Here we search 12 crystals of four elements for one with a density of 6.85 g/cm³, with a tolerance of 0.10 g/cm³. Each step is an LDA calculation in CP2K 2026.2 for a single candidate. Each candidate's mean atomic mass is known in advance and appears in the table.

```
candidate	structure	mean atomic mass (u)
FeCuTeSe	Pmm2	81.49
CdCoSb2S2	Pm	79.83
Ga8Te3Se3S2	P3m1	77.60
GaSbTeSe2	P3m1	95.41
ZrTi2GeO8	P2	32.30
YScB2O6	R-3	25.15
CuSbBr2F2	P4mm	63.85
ScGaIn2N4	P3m1	50.04
Zn3Cd3SeS5	P3m1	64.39
NaYCdN2	P-4m2	50.46
BiSbTe2S	R3m	123.60
Bi2Sb2Te5S	Cm	133.15
```

Among crystals of four elements, earlier results show that the density is mostly higher when the mean atomic mass is higher. This guides our choice of candidate.

1. The first candidate is Bi2Sb2Te5S, and its density comes out as 7.16 g/cm³.
2. We are above the target, so we go to BiSbTe2S, whose mean atomic mass of 123.60 u is lower. This gives 7.00 g/cm³.
3. The result is above the target. Following the rule of thumb, we move to a lower mean atomic mass and choose GaSbTeSe2 (95.41 u), which gives 6.39 g/cm³.

The search is now finished, and it has not found the crystal we were after. From the rule behind the search and the values computed so far, the mean atomic mass should fall between 95.41 u and 123.60 u. Checking the remaining candidates shows that none of them is in this range. The nearest result came from BiSbTe2S, at 7.00 g/cm³.